For GaN (wurtzite), we seek the biaxial strain in the (0001) plane that yields a density of 5.97 g/cm³ to within 0.01 g/cm³, by means of Stillinger-Weber calculations in LAMMPS. The settings considered here are limited to -0.5, 0, +0.5 and +1 %.

The search begins at 0 %, where the value is 6.05 g/cm³. The present value is too high. Because stretching a crystal usually lowers its density, the appropriate next setting is +0.5 %, and this yields 6.01 g/cm³. The last two runs, joined by a straight line, indicate a setting of about +1.00 %. The nearest available choice is +1 %, returning 5.97 g/cm³. As this matches 5.97 g/cm³ within the tolerance, the procedure is complete after three runs.

The table below collects every run reported here, in the sequence in which it was performed.

```
strain (%)	density (g/cm³)
0	6.05
0.5	6.01
1	5.97
```